This section looks for a density of states near the Fermi level of 0.678 states/eV per atom, to within 0.020 states/eV per atom, among 11 crystals that contain strontium. The density of states near the Fermi level of each candidate is computed separately with r2SCAN+rVV10 in VASP. The structures used here had been relaxed with PBE in a previous step.

The known mean atomic mass of the candidates is as follows.

| candidate | structure | mean atomic mass (u) |
|---|---|---|
| Sr2NbBiO6 | P4/mmm | 57.3 |
| Sr2MnRePb4 | I-4m2 | 155.6 |
| BaSrHfNbO6 | F-43m | 59.2 |
| SrZrGa4Pd4 | P4mm | 88.3 |
| SrZrAl4Pd4 | P4mm | 71.2 |
| SrTiBePb2 | P4/nmm | 111.8 |
| BaSrRu2O6 | P4/mmm | 52.3 |
| Sr2TiRuO6 | P4/mmm | 42.0 |
| SrTiNbSnO6 | F-43m | 44.3 |
| BaSrHfTaO6 | F-43m | 68.0 |
| SrNb2PbO6 | P4/mmm | 57.7 |

The choice is guided by earlier results for crystals that contain strontium, in which a higher mean atomic mass mostly coincides with a higher density of states near the Fermi level.

For the first candidate, SrZrGa4Pd4, the density of states near the Fermi level comes out as 0.510 states/eV per atom. The result falls short of the target. The next candidate therefore has a higher mean atomic mass: SrTiBePb2 (111.8 u), which gives 0.311 states/eV per atom. Contrary to the rule of thumb, SrTiBePb2 lies further from the target. The mean atomic mass alone does not decide the result, and the search goes on. Being below the target, this calls for a higher mean atomic mass. Sr2MnRePb4, at 155.6 u, gives 0.671 states/eV per atom. This crystal meets the target of 0.678 states/eV per atom within the tolerance, and the search stops.